This search concerned the biaxial strain in the (001) plane needed for TiSi (Cmmm) to reach a volume per atom of 14.949 Å³, within 0.050 Å³. The volume per atom was calculated with PBE, using VASP. The calculations were restricted to the settings -1.5, 0, +1.5 and +3 %, and no other values were accessible.

The first value obtained, at 0 %, was 14.568 Å³. The result up to this point had been too low. As stretching a crystal usually gives it more volume, +3 % lay on the side that should correct this, and it gave 15.093 Å³.

A linear estimate from the last two runs put the target at about +2.2 %, so the next run was made at the nearest available setting, +1.5 %. It gave 14.844 Å³. No setting met the tolerance. The neighbouring settings +1.5 % and +3 % bracketed the target of 14.949 Å³, and the nearer result came from +1.5 %, at 14.844 Å³. Linear interpolation between them placed the target at about +2.1 %.

Each run described above appears in the table below, ordered by when it was made.

```
strain (%)  volume per atom (Å³)
0                         14.568
3                         15.093
1.5                       14.844
```